Calculations with PBEsol in VASP 6.6.1 were run to find the strain along [111] under uniaxial stress that brings the volume per atom of Cd4TeS3 (P-43m) to 27.194 Å³, within 0.010 Å³. Only the following settings are available for the runs: 0, +0.8, +1.6 and +2.4 %.

Starting at 0 %, the calculation yields 26.968 Å³. Because stretching a crystal usually gives it more volume, a value that is too low calls for a move toward +1.6 %. The run there gives 27.125 Å³. Drawing a straight line through the last two results puts the target near +2.30 %, so the next run is at +2.4 %. It gives 27.201 Å³. This lies within the tolerance, and the search ends here.